# A target formation energy among crystals with the rock-salt structure that contain bismuth

This section searches 8 crystals with the rock-salt structure that contain bismuth for a formation energy of −0.7454 eV/atom, with a tolerance of 0.0100 eV/atom. Each candidate is calculated in turn with PBE using VASP.

Earlier calculations give the volume per atom of each candidate, listed in the following table.

| candidate | volume per atom (Å³) |
|---|---|
| ErBi | 32.615 |
| LaBi | 36.857 |
| BiSb | 32.712 |
| YBi | 31.703 |
| ScBi | 27.449 |
| TbBi | 32.819 |
| DyBi | 32.809 |
| LuBi | 30.160 |

Among crystals with the rock-salt structure that contain bismuth, a larger volume per atom mostly goes with a smaller value of formation energy, according to earlier results. The search makes use of this. Starting with ScBi, the formation energy is found to be −0.6780 eV/atom. Because the result is too high, LuBi is calculated next. Its volume per atom of 30.160 Å³ is larger, and it yields −0.7440 eV/atom. This crystal matches the target −0.7454 eV/atom, so the search stops here after two runs.